We want to find the pressure at which AsI3 (R-3) has a minimum direct gap of 2.34 eV, to within 0.05 eV, using r2SCAN calculations in GPAW. The geometries used here come from an earlier relaxation with r2SCAN+D3(BJ). Calculations are available only at the following settings: 0, 1, 2 and 4 GPa.

A first calculation at 0 GPa yields 2.44 eV. Starting at the limit of the range, the first run gave too high a value. The remaining settings all lie on one side of it. Of these, 1 GPa comes next. Its run gives 2.20 eV. The two neighbouring settings 0 GPa and 1 GPa bracket the target of 2.34 eV, and neither comes within the tolerance. The nearer result belongs to 0 GPa and equals 2.44 eV. Drawing a straight line between the two results suggests that the target would be reached at about 0.4 GPa.